### A target density among crystals that contain selenium

Which of 9 crystals that contain selenium has a density of 6.2 g/cm³, within 0.1 g/cm³? The density is calculated for one candidate at a time, with PBE+D3(BJ) in VASP 6.6.1.

The mean atomic mass is already available for each candidate. It is shown in the table.

| candidate | mean atomic mass (u) |
|---|---|
| Sb2TeSeS (P2_1/m) | 96 |
| GaIn3TeSe3 (Cm) | 97 |
| Bi2TeSeO (R3m) | 128 |
| Mo2TeSe2S (P3m1) | 85 |
| Sb4Te5Se (P2/m) | 120 |
| Zr2TeSe2S (P3m1) | 83 |
| Bi2Sb6Te10SeS (Pm) | 127 |
| Tl4TeSeC2 (R3m) | 131 |
| VWMo2Se8 (P-6m2) | 88 |

The search was guided by earlier results for crystals that contain selenium. In these, the density is mostly higher where the mean atomic mass is higher. First, VWMo2Se8 is tried. It gives a density of 7.5 g/cm³. The value is too high. The search moves to a lower mean atomic mass. Zr2TeSe2S, with 83 u, gives 5.6 g/cm³. A straight line through the last two results puts the target at a mean atomic mass of about 85 u. Of the remaining candidates, Mo2TeSe2S comes nearest, with 85 u. It gives 7.0 g/cm³. Of the values computed in three runs, the one for Zr2TeSe2S (5.6 g/cm³) came closest. By those results and the search rule, the wanted crystal should have a mean atomic mass between 83 u and 85 u. No untried candidate falls there, so the search ends without a result.